**Finding the biaxial strain in the (001) plane at which Ba2LiScO4 (P4/mmm) reaches a target in-plane stress**

For Ba2LiScO4 (P4/mmm), the biaxial strain in the (001) plane is sought at which the in-plane stress comes to -1.0 GPa, with a tolerance of 0.2 GPa. Each run is a MACE-MPA-0 calculation in MACE. Calculations are available only at -1, -0.5, +0.5 and +1 %.

At +0.5 %, the starting point, the value is 0.8 GPa. So far the value is too high. It is known that more stretching needs more tensile stress. The next run accordingly used -1 % and obtained -1.8 GPa. From a linear estimate through the last two points, the target lies at about -0.54 %. The next run therefore uses -0.5 % and gives -0.9 GPa. This meets the target -1.0 GPa within the tolerance, and no further run is needed.